Target: a lattice parameter a of 6.1236 Å for BiSe (rock salt), within 0.0030 Å. Setting varied: pressure. Method: PET-OMat-S in UPET. For this question, the choice is limited to 0, 1, 2 and 3 GPa, since those are the only settings at which runs are possible.

Starting at 0 GPa, we obtain 6.1444 Å. The current value is too high, and pressure usually shortens the lattice parameters. This points to 2 GPa as the next setting. The run gives 6.1074 Å. Drawing a straight line through the last two results, the target falls at about 1.1 GPa. The nearest setting we can use is 1 GPa. It gives 6.1244 Å. This falls inside the tolerance, so no further runs are needed. In total the search took three runs.

The runs described above are listed here in the order in which they were carried out.

| pressure (GPa) | a (Å) |
|---|---|
| 0 | 6.1444 |
| 2 | 6.1074 |
| 1 | 6.1244 |